# Determination of the strain along [1-100] under uniaxial stress at which CdCl2 (R-3m) attains a specified band gap

At which strain along [1-100] under uniaxial stress does the band gap of CdCl2 (R-3m) come to 4.30 eV, to within 0.01 eV? This is answered here by LAK calculations using VASP. The calculations were performed on structures previously relaxed at the PBE+D3(BJ) level. Calculations are available only at the settings -1.5, -0.75, 0, +0.75 and +1.5 %.

The first run, at +1.5 %, gives 4.27 eV. At the outermost setting used in the first run, the value came out too low, which leaves only the settings on one side. Of these, +0.75 % is taken next and gives 4.30 eV. With this result inside the tolerance, the search is complete after two runs.